The question is at which biaxial strain in the (001) plane the minimum direct gap of AlCuSe2 (I-42d) reaches 2.36 eV, within 0.01 eV. Calculations with HSE06 in VASP 6.6.1 answer it. The crystal structures had been relaxed beforehand with a different method, PBEsol. Calculations are available only at -1.5, 0, +1.5 and +3 %.

We begin with a run at +3 %. This gives 2.13 eV. The first run was made at a setting at one end of the range, and its value was too low, so only settings on one side remain. The next run therefore uses +1.5 %, which gives 2.20 eV. A linear estimate from the last two runs puts the target near -1.9 %. The closest setting that can be used is -1.5 %. The run there gives 2.35 eV. That meets the target of 2.36 eV. No further runs are needed.